Biaxial strain in the (001) plane as a means of adjusting the mean nearest-neighbour distance of Si3Sn (P-4m2)

We searched for the biaxial strain in the (001) plane at which the mean nearest-neighbour distance of Si3Sn (P-4m2) equals 2.454 Å to within 0.003 Å. All runs used PBE as implemented in GPAW. The accessible settings are restricted to -3, -1.5, 0, +1.5 and +3 %.

A first calculation at −3 % yielded 2.423 Å. So far the result is too low. It is known that stretching a crystal usually moves its atoms apart. The search therefore moves to 0 %. There the value is 2.455 Å. This lies within the tolerance of the target value. No further runs are needed.